### Finding a target band gap among crystals that contain gallium

This search goes through 13 crystals that contain gallium to find a band gap of 0.85 eV, within 0.10 eV. We calculate the band gap with PW91 in GPAW for one crystal at a time. We use crystal structures that PBE relaxed beforehand.

Each candidate comes with a known mean atomic mass, as listed below:

```json
[
  {"candidate": "Al6Ga2P7N", "structure": "Cm", "mean atomic mass (u)": 33.3},
  {"candidate": "AlGa4Sb4As", "structure": "Cm", "mean atomic mass (u)": 86.8},
  {"candidate": "Ga4AsP3", "structure": "P3m1", "mean atomic mass (u)": 55.8},
  {"candidate": "Al2GaB3P3N3", "structure": "P31m", "mean atomic mass (u)": 24.3},
  {"candidate": "GaIn2As2P", "structure": "Imm2", "mean atomic mass (u)": 80.0},
  {"candidate": "Ga2AsP", "structure": "Pmc2_1", "mean atomic mass (u)": 61.3},
  {"candidate": "AlGaS3", "structure": "C2/m", "mean atomic mass (u)": 38.6},
  {"candidate": "BaGa4Cu3", "structure": "P4/mmm", "mean atomic mass (u)": 75.9},
  {"candidate": "VGaSb4S10", "structure": "Cm", "mean atomic mass (u)": 58.0},
  {"candidate": "AlGaO3", "structure": "R3", "mean atomic mass (u)": 28.9},
  {"candidate": "YAlGa4N6", "structure": "P3m1", "mean atomic mass (u)": 39.9},
  {"candidate": "Ga3In3SbAs5", "structure": "Pm", "mean atomic mass (u)": 87.5},
  {"candidate": "ScAlGa2N4", "structure": "Cm", "mean atomic mass (u)": 33.4}
]
```

The choice follows a trend from earlier results for crystals that contain gallium: those with a higher mean atomic mass mostly have a smaller band gap.

The first candidate, AlGaO3, gives 3.63 eV. This is too high, so the next candidate has a higher mean atomic mass: AlGa4Sb4As, with 86.8 u. It gives 0.00 eV. A straight line through the last two results puts the target at a mean atomic mass of about 73.2 u. Among the crystals left, BaGa4Cu3 comes nearest with 75.9 u, and it gives 0.00 eV. This is too low, so the next candidate has a lower mean atomic mass: VGaSb4S10, with 58.0 u. It gives 0.43 eV. Joining the last two results by a straight line, we expect the target at a mean atomic mass of about 40.5 u. YAlGa4N6, at 39.9 u, lies nearest and gives 1.84 eV. The last two points, on a straight line, place the target near a mean atomic mass of 52.6 u. We choose Ga4AsP3, whose mean atomic mass of 55.8 u comes closest, and obtain 0.92 eV. This value meets the target of 0.85 eV, so the search has found its crystal.